At what strain along [110] under uniaxial stress is the Poisson's ratio of Ge (diamond) equal to 0.2088, within 0.0006? PBEsol calculations in Quantum ESPRESSO give the answer. The available settings are -1, 0, +1 and +2 %, and no others can be run.

At 0 % the result is 0.2135. The result is too high, and a single run cannot tell which way to move. At -1 % it is 0.2183.

A straight line through the two latest runs points to about +1.0 %. The run at +1 %, closest to it, gives 0.2100. Still short of the target after a step in the right direction. At +2 % the result is 0.2069. No setting meets the target. +1 % and +2 % are neighbours, and the target lies between their results, but neither is within the tolerance. The closest is +1 %, with 0.2100. A straight line between the two results reaches 0.2088 at about +1.4 %.